I have 9 crystals of space group Pmm2 to choose from and want one with an effective hole mass of 1.16 mₑ, within 0.04 mₑ. The effective hole mass is calculated with rev-vdW-DF2 in VASP, candidate by candidate.

The following table lists the band gap for every candidate, as known from earlier calculations.

| candidate | band gap (eV) |
|---|---|
| TaPb2BiO6 | 1.3 |
| WMo3Se8 | 0.8 |
| AlB3As2N2 | 0.3 |
| Ge4TeSeS2 | 0.3 |
| W3MoSe8 | 0.9 |
| Y2GaBN4 | 0.4 |
| SiGe | 0.4 |
| Ga2B2AsN3 | 1.2 |
| MgSn3O4 | 0.6 |

I choose the next candidate using a trend from earlier results: in crystals of space group Pmm2, a larger band gap mostly comes with a larger effective hole mass. First I calculate Y2GaBN4, which gives 0.27 mₑ. The result lies below the target. Next I take Ga2B2AsN3, with a larger band gap of 1.2 eV, and obtain 1.19 mₑ. This is the crystal I was looking for, so the search ends here.